Screening of films that contain lead for a target minimum direct gap

To identify a crystal with a minimum direct gap of 0.30 eV (tolerance 0.07 eV) among 10 films that contain lead, PBEsol calculations were run in VASP for one candidate at a time.

Previously calculated values of the mean nearest-neighbour distance for the candidates are summarised below.

\begin{tabular}{lrrr}
\hline
candidate & crystal structure & film & mean nearest-neighbour distance (Å) \\
\hline
SrHf2PbO6(100) & I-42m & 5.7 Å & 2.0520 \\
CdPbTeS(11-20) & R3m & 8.4 Å & 2.6616 \\
Cd2SnPb2S5(11-20) & R3m & 8.0 Å & 2.5828 \\
Ca2PbO4(010) & Pbam & 4.9 Å & 2.1743 \\
Pb3TeSe2(110) & P2/m & 11.4 Å & 2.9178 \\
HfPbO3(001) & Pnma & 8.7 Å & 2.1006 \\
SnPb2TeSe2(100) & Immm & 4.3 Å & 2.8327 \\
Pb2TeS(11-20) & R-3m & 8.7 Å & 2.8122 \\
SnPb3Te2Se2(100) & C2/m & 14.4 Å & 2.9657 \\
Ge2SnPb3Te6(110) & – & 10 Å, Ge at the surface & 3.0337 \\
\hline
\end{tabular}

Earlier results for films that contain lead had shown a tendency for those with a larger mean nearest-neighbour distance to have a smaller minimum direct gap, and the search made use of this. A first calculation for Cd2SnPb2S5(11-20) yielded a minimum direct gap of 1.33 eV. Since the value exceeded the target, the next candidate had a larger mean nearest-neighbour distance. This was SnPb3Te2Se2(100) (2.9657 Å), which gave 0.32 eV. This crystal was therefore the one sought, and the search ended.